Finding the biaxial strain in the (100) plane that gives ScMnCo (Amm2) the wanted maximum atomic spin moment

To find out at which biaxial strain in the (100) plane the maximum atomic spin moment of ScMnCo (Amm2) equals 3.08 μB within 0.01 μB, a series of r2SCAN+rVV10 runs was made in VASP 6.6.1. These calculations start from structures that were relaxed with PBE beforehand. Keep in mind that results exist only at -1, 0, +1 and +2 %.

We start at 0 %, which gives 2.93 μB. That is too low, and one run doesn't show which way to go, so a second run follows at +1 %. It gives 2.99 μB. Drawing a straight line through the last two results puts the target near +2.5 %. The nearest setting we can use is +2 %, with a result of 3.09 μB. That result is within the tolerance, which ends the search.